**Finding the pressure that gives Si3GeSnC3 (P3m1) the wanted lattice parameter c**

I wanted to find the pressure at which Si3GeSnC3 (P3m1) had a lattice parameter c of 11.3338 Å, to within 0.0100 Å, and ran TPSS calculations in VASP 6.6.1 to find it. The set of settings open to calculation was 0, 3, 6, 9 and 12 GPa, and nothing else.

Starting at 6 GPa, I got 11.4252 Å. Since pressure usually shortens the lattice parameters and the current value was too high, the next run went to 12 GPa. That run gave 11.3300 Å. Since that was close enough to 11.3338 Å, no further runs were needed. Interpolating between the runs, exactly 11.3338 Å would have been reached at about 11.76 GPa.